We search 12 crystals of four elements for one with a band gap of 3.38 eV, within 0.09 eV, and calculate the band gap with r2SCAN+D3(BJ) in the unnamed plane-wave code for one candidate at a time.

The candidates and their formation energies, known from earlier calculations, appear in the table.

| candidate | formation energy (eV/atom) |
|---|---|
| Ti2AlCuO6 (R3) | -2.841 |
| ZrHfTe2Se2 (P2/m) | -1.280 |
| La3Ti3Al2C2 (P4mm) | -0.242 |
| Hf4PtSe8S2 (P3m1) | -1.394 |
| LaAl2BiO6 (P4_2/mcm) | -2.980 |
| GeSnSe2S2 (P3m1) | -0.350 |
| Hf4TiSe8S2 (P3m1) | -1.558 |
| Ta2WMoS8 (Cm) | -1.148 |
| MgGeAsP (I2_12_12_1) | -0.369 |
| GaHgSbTe (R3m) | -0.184 |
| ScInCu2O4 (P-3m1) | -1.964 |
| SrZrSeO2 (P4/mmm) | -2.835 |

Earlier results for crystals of four elements show that those with a higher formation energy mostly have a smaller band gap, and this guides the choice.

We start with Hf4TiSe8S2, which gives 0.24 eV.

The last value lies below the target, so the next candidate needs a lower formation energy. We choose LaAl2BiO6 (-2.980 eV/atom), which gives 3.43 eV.

With this result the crystal matches 3.38 eV, and the search stops after two runs.